# Target electron affinity within a group of films with (11-20) faces that contain antimony

Question: which of 14 films with (11-20) faces that contain antimony has an electron affinity of 3.287 eV, within 0.030 eV? The electron affinity is calculated with PBEsol in GPAW 26.7.0, one candidate at a time.

The table below gives the mean nearest-neighbour distance of every candidate. These values come from earlier calculations.

| candidate | crystal structure | film | mean nearest-neighbour distance (Å) |
|---|---|---|---|
| AlGaSbAs(11-20) | P3m1 | 6.3 Å | 2.5008 |
| GaInSbAs(11-20) | R3m | 8.6 Å | 2.5436 |
| CaZn2Sb2(11-20) | P-3m1 | 8.8 Å | 2.7359 |
| Cd4SbPCl2(11-20) | – | 9 Å, Sb at the surface | 2.5370 |
| GaBSbAs(11-20) | R3m | 7.7 Å | 2.1899 |
| Al2SbAs(11-20) | P3m1 | 6.3 Å | 2.4952 |
| Be3Si3SbP5(11-20) | – | 11 Å, Sb at the surface | 2.1724 |
| GaSb(11-20) | wurtzite | 8.6 Å | 2.6250 |
| AlInSbAs(11-20) | R3m | 8.7 Å | 2.5440 |
| Ga3Sb2As(11-20) | P3m1 | 8.5 Å | 2.5455 |
| AlIn2SbAs2(11-20) | P3m1 | 8.6 Å | 2.5794 |
| Ga2SbAs(11-20) | P3m1 | 4.2 Å | 2.4613 |
| GaIn2Sb3(11-20) | P3m1 | 9.0 Å | 2.7245 |
| AlBSbN(11-20) | P3m1 | 6.8 Å | 1.7710 |

For films with (11-20) faces that contain antimony, earlier results indicate that the electron affinity is mostly smaller where the mean nearest-neighbour distance is larger. The search uses this to decide which candidate to try.

Run 1 is GaSb(11-20). Its electron affinity comes out as 3.904 eV. The result is above the target. CaZn2Sb2(11-20) has a larger mean nearest-neighbour distance (2.7359 Å) and is tried next. It gives 3.295 eV. This is the crystal searched for. The search ends.